### Mean nearest-neighbour distance of In6Se5S (single layer) as a function of biaxial strain in its plane

This part of the data set records a search for the biaxial strain in its plane that brings the mean nearest-neighbour distance of In6Se5S (single layer) to 2.6238 Å, to within 0.0020 Å, using calculations with LDA in SIESTA. Calculations in this data set can be run only at -2.4, -1.2, 0, +1.2 and +2.4 %, and no intermediate settings are available.

The first run, at 0 %, gives 2.6007 Å. The result up to here was too low. Given that stretching a crystal usually moves its atoms apart, the appropriate next setting was +1.2 %, and it gave 2.6119 Å. From a straight line through the previous two points, the target should lie at about +2.5 %. The run at +2.4 %, the closest setting available, returns 2.6235 Å. As this lies within the tolerance of the target, the search ended at this point.